This entry follows a search through 14 films that contain titanium for an electron affinity of 4.7 eV, within 0.1 eV. Each candidate is calculated in turn with PBE, using VASP. Earlier calculations give the band gap of each candidate, listed below.

```
candidate        crystal structure                    film  band gap (eV)
TiGeO4(100)                   Cmmm                  13.0 Å            1.6
Ti2Ge3O10(001)                   –  7 Å, Ti at the surface            1.5
TiSnPb2O6(010)                Amm2                  12.0 Å            2.1
TiSnSe4(110)                  Imma                   5.3 Å            0.5
Zr2Ti2SeO7(100)                  –  8 Å, Se at the surface            2.5
CaTiTeO2(11-20)               P3m1                   5.5 Å            0.8
TiS2(001)                    Fd-3m                   9.8 Å            0.2
Ti2N2O(010)                 Cmc2_1                   6.1 Å            2.1
TiNbO4(001)                 P2_1/c                   5.1 Å            0.1
TiWO5(100)                  Pmn2_1                   7.6 Å            2.2
ZrTiN2O(010)                    Cc                  10.8 Å            1.6
Sc2TiSiO7(010)                  Cm                   8.8 Å            3.8
KLaTi2O6(100)                I-42m                   5.5 Å            3.0
ZrTiPb2O6(010)                Amm2                  12.0 Å            2.5
```

The choice is guided by earlier results for films that contain titanium, where the electron affinity is mostly smaller when the band gap is larger.

The search begins with Zr2Ti2SeO7(100), at 4.5 eV.

That is too low, so next comes a crystal with a smaller band gap: TiWO5(100), at 2.2 eV. It gives 4.7 eV.

That fits, so the search stops with this crystal.